We look for the biaxial strain in the (100) plane at which the mean nearest-neighbour distance of AlGaIn3Sb5 (Cm) reaches 2.7767 Å within 0.0030 Å, and answer this with PBE calculations in VASP. Calculations are possible at -3, -1.5, 0, +1.5 and +3 % and at no intermediate or further settings.

The first run, at -3 %, gives 2.7113 Å. The value so far is too low. Since stretching a crystal usually moves its atoms apart, the next run moves to 0 %, which gives 2.7474 Å. Drawing a straight line through the last two results, we expect the target at about +2.4 %. The nearest setting, +3 %, yields 2.7774 Å. This lies within the tolerance of the target, so the search ends.

The following table gathers all runs from this section in the order of their execution.

```
strain (%)  mean nearest-neighbour distance (Å)
-3                                       2.7113
0                                        2.7474
3                                        2.7774
```